This memo records a search for the biaxial strain in the (100) plane at which Cd3HgTe3S (Pm) reaches a volume per atom of 31.4 Å³, give or take 0.1 Å³. All runs use PBEsol in GPAW. The settings open to me are -0.5, 0, +0.5 and +1 %. Nothing in between can be run.

My first setting was 0 %, which gives 31.6 Å³. It is known that stretching a crystal usually gives it more volume. The value I have is too high, so I stepped to −0.5 % on the appropriate side and obtained 31.4 Å³. The result is within tolerance of the target, so no further runs are needed. Total: two runs.